Finding the biaxial strain in the (110) plane at which GaIn3Te4 (I422) reaches a target strain normal to the plane

Calculations with PET-MAD-S 1.6 in UPET 0.3.1 are used to find the biaxial strain in the (110) plane at which the strain normal to the plane of GaIn3Te4 (I422) equals 0.89 % to within 0.20 %. Only the settings -3, -1.5, +1.5 and +3 % were available for the runs.

First, -3 % is tried, giving 1.79 %.
It is known that a crystal that is stretched in a plane usually gets thinner across it. With the present value too high, the next run therefore uses +1.5 %, which yields -0.96 %.
According to a linear estimate from the last two runs, the target lies near -1.5 %. The closest available setting, -1.5 %, gives 0.85 %.
With this value inside the tolerance, the search is complete after three runs.